We want to find which of 10 crystals that contain copper has a density of 5.97 g/cm³, within 0.30 g/cm³. We calculate the density for one candidate at a time with LDA in VASP.

The table below lists the known mean atomic mass of each candidate.

\begin{tabular}{lrr}
\hline
candidate & structure & mean atomic mass (u) \\
\hline
Zn2CuO3 & P3m1 & 40 \\
Ca2CuCl2O2 & I4/mmm & 35 \\
GaCuO2 & P3m1 & 41 \\
InCuAg & P3m1 & 95 \\
AlNiCu6 & R-3m & 58 \\
AlCu5Hg2 & I4/mmm & 93 \\
CuPt & P3m1 & 129 \\
Sc2AlCu & Heusler & 45 \\
Ti2CuPt & P4mm & 89 \\
Mg2Cu3Au & R-3m & 73 \\
\hline
\end{tabular}

The choice follows a trend from earlier results. In crystals that contain copper, the density is mostly higher when the mean atomic mass is higher. The first candidate is InCuAg, and its density is 9.90 g/cm³. Since the last value is too high, the next candidate is Mg2Cu3Au, with a lower mean atomic mass of 73 u. We obtain 8.30 g/cm³. From a linear estimate based on the last two results, we expect the target near a mean atomic mass of 41 u. The nearest remaining candidate is GaCuO2, at 41 u, which yields 5.99 g/cm³. The search stops here, after three runs, because this crystal meets the target closely enough.